## Search over shear strain between [1-100] and [11-20] for a target mean nearest-neighbour distance of B4PN3 (R-3m)

This section determines the shear strain between [1-100] and [11-20] for which B4PN3 (R-3m) has a mean nearest-neighbour distance of 1.511 Å, with a tolerance of 0.001 Å. The calculations were done with tblite 0.8.0 at the GFN1-xTB level. Calculations are available only at the following settings: 0, +1.5, +3 and +4.5 %.

A first calculation at 0 % yields 1.515 Å.

The first run used a setting at one end of the range, and its result was too high. Only settings on one side of it remain, so +3 % is run next. It gives 1.508 Å.

The linear estimate is +1.7 %. The next run is therefore at +1.5 %, and it gives 1.511 Å.

The deviation from the target is within the tolerance, which ends the search.